Calculations with PET-OMAD-S in UPET 0.3.1 are made one candidate at a time to find which of 11 crystals of space group P3m1 that contain nitrogen has a longitudinal speed of sound of 8.33 km/s, within 0.10 km/s.

Known values of mean atomic mass for all candidates are given below.

| candidate | mean atomic mass (u) |
|---|---|
| AlGa3In2N6 | 45.8 |
| GaBPN | 31.4 |
| Nb2WCN2 | 68.3 |
| ZrNbCN | 52.5 |
| Al3Ga2BN6 | 26.3 |
| Hf2TaC2N | 96.0 |
| TaNb3N4 | 64.5 |
| TaW5CN5 | 98.5 |
| Al5GaPN5 | 25.5 |
| TaNbN | 96.0 |
| Al3GaPN3 | 28.0 |

As a guide, earlier data on crystals of space group P3m1 that contain nitrogen show that the longitudinal speed of sound is mostly lower for those whose mean atomic mass is higher.

For TaNb3N4, the first candidate, the longitudinal speed of sound comes out as 6.83 km/s. This is below the target, so the next candidate has a lower mean atomic mass: Al3GaPN3, with a mean atomic mass of 28.0 u. It gives 8.15 km/s. With the result too low, the search turns to a lower mean atomic mass. Al5GaPN5, with 25.5 u, gives 8.75 km/s. Too high. Moving to a higher mean atomic mass, the next candidate is Al3Ga2BN6 (26.3 u), with a result of 8.34 km/s. This matches the target within the tolerance, so this crystal is the one sought.